This search concerns BaClF (half-Heusler). We want the pressure at which its band gap is 5.907 eV, within 0.020 eV. All runs use LDA in VASP 6.6.1. The available settings are 0, 2, 4 and 8 GPa. No other values can be used.

We start at 4 GPa. The result is 6.041 eV.
Too high. With only one run, the direction is unknown. So we try 2 GPa next and get 5.918 eV.
The result is within the tolerance. The search is done.